We have 14 crystals of three elements. We look for one with an estimated Vickers hardness of 30.9 GPa, within 0.2 GPa. Each candidate is calculated separately with PBEsol, using the unnamed code.

We already know the volume per atom of every candidate from earlier calculations. The values are as follows.

| candidate | volume per atom (Å³) |
|---|---|
| Si9Ge2Sn (Cm) | 21.48 |
| In3As2P (Pmm2) | 27.24 |
| InAlSb2 (I-42d) | 31.70 |
| B2PN (Pmn2_1) | 8.55 |
| In7As6P (R3m) | 27.79 |
| Al5InAs6 (C222) | 23.62 |
| In3AsP2 (P-4m2) | 26.28 |
| GaIn3N4 (R3m) | 14.46 |
| AlGa2Sb3 (C222_1) | 28.75 |
| Al3As2P (P3m1) | 22.02 |
| InAlSb2 (P3m1) | 31.80 |
| Al3Sb2As (P3m1) | 26.99 |
| Ga7AsP6 (Cm) | 20.45 |
| Ga6As5P (P3m1) | 22.20 |

Earlier results for crystals of three elements show that those with a larger volume per atom mostly have a lower estimated Vickers hardness. We use this to choose the next candidate. For Al5InAs6, the first candidate, we get 5.6 GPa. The value falls short of the target. Next is B2PN, with a smaller volume per atom, namely 8.55 Å³. The calculation gives 30.8 GPa. This crystal meets the target of 30.9 GPa. We stop after two runs.